**Screening crystals that contain phosphorus for a target effective electron mass**

Out of 13 crystals that contain phosphorus, one is sought whose effective electron mass equals 0.40 mₑ within 0.02 mₑ. The effective electron mass is computed candidate by candidate with SCAN in VASP. The atomic positions and cell shapes had been optimised with PBEsol in advance.

For each candidate, earlier calculations provide the band gap. They are summarised below.

| candidate | structure | band gap (eV) |
|---|---|---|
| Na3Li3P2 | Pmmm | 0.875 |
| Al5Sb4P | Imm2 | 0.942 |
| Al2Ga3As2P3 | R3m | 1.489 |
| SrIn2P2 | P6_3/mmc | 0.732 |
| B5SbAs2P2 | I-4m2 | 0.545 |
| Na2AsPH8O10 | Pm | 4.829 |
| AlBPN | Pmc2_1 | 0.981 |
| AlGa5P6 | P31m | 1.758 |
| Al5Sb2As2P | Cm | 1.075 |
| AlIn2Sb2P | I-4m2 | 0.472 |
| Al2Ga5As6P | R3m | 1.092 |
| Al3AsPN | Imm2 | 0.804 |
| Al5SbAs2P2 | I-4m2 | 1.171 |

Earlier results for crystals that contain phosphorus show that a larger band gap mostly goes with a larger effective electron mass. This trend guides the choice of candidates. B5SbAs2P2 is calculated first. The result is 0.33 mₑ. The value falls short of the target, so the search moves to a larger band gap. The next candidate, AlBPN, has 0.981 eV. It yields 0.53 mₑ. A straight line through the last two results puts the target at a band gap of about 0.698 eV. Of the remaining candidates, SrIn2P2 comes nearest, with 0.732 eV. It gives 0.10 mₑ. This result is too low. A crystal with a larger band gap is taken next. This is Al5Sb4P, with a band gap of 0.942 eV, and it gives 0.40 mₑ. It meets the target of 0.40 mₑ within the tolerance. The search ends after four runs.